Target: a density of states near the Fermi level of 0.9 states/eV per atom ± 0.1 states/eV per atom. Candidates: 10 crystals that contain platinum. Method: LDA, SIESTA 5.4.2, one candidate per run. The mean nearest-neighbour distance of each candidate is known from earlier calculations and is listed below.

| candidate | structure | mean nearest-neighbour distance (Å) |
|---|---|---|
| AgPtMo2 | Pmm2 | 2.699 |
| Mg2CdPt | P6_3/mmc | 2.657 |
| Fe2NiPt | Pmm2 | 2.503 |
| PdPtSi | P-62m | 2.425 |
| FePt3 | Cu3Au type | 2.706 |
| Pt3Ru | P4/mmm | 2.679 |
| CoPtGe2 | P2_1 | 2.389 |
| Al3NiCuPt | P4mm | 2.515 |
| AlPt | CsCl type | 2.637 |
| Cu6PtIr3 | P-6m2 | 2.532 |

For crystals that contain platinum, previous results show that the density of states near the Fermi level is mostly higher where the mean nearest-neighbour distance is larger. The next candidate is chosen with this in mind.

The calculation of Pt3Ru, as first candidate, yields 1.3 states/eV per atom. The result exceeds the target. The next candidate therefore has a smaller mean nearest-neighbour distance: Cu6PtIr3 (2.532 Å), which gives 0.9 states/eV per atom. The crystal sought has thus been found, and the search is complete.